## Finding the biaxial strain in the (0001) plane that gives ScAl2Ga3N6 (P31m) a target minimum direct gap

For ScAl2Ga3N6 (P31m), we search for the biaxial strain in the (0001) plane that gives a minimum direct gap of 2.674 eV within 0.020 eV, using PBE in CP2K. The calculations start from structures already relaxed with PBEsol. For this question, the data set offers runs at -0.5, 0, +0.5 and +1 % and nowhere else.

The first run, at 0 %, gives 2.787 eV. The value lies above the target. A single run cannot tell the direction, so we try −0.5 % next and obtain 2.884 eV.

Drawing a straight line through the last two results, we expect the target at about +0.58 %. The run at +0.5 %, the nearest option, yields 2.677 eV. That matches the target of 2.674 eV within the tolerance, and the search ends after three runs.